Locating the biaxial strain in the (001) plane at which MnCd3Te4 (Pmm2) reached the desired band gap

The search concerned MnCd3Te4 (Pmm2): at which biaxial strain in the (001) plane would its band gap be 1.38 eV, within 0.01 eV? It was carried out with r2SCAN in VASP. Calculations could be performed at 0, +1.5, +3 and +4.5 %, and at these settings alone.

The first run, at 0 %, gave 1.46 eV.

The first run used the extreme setting at one end of the available range, and its value was already too high. Only settings on one side of it could therefore bring the value down, and the next run used +1.5 %, which gave 1.38 eV.

This lay within the tolerance of the target, and the search ended there after two runs.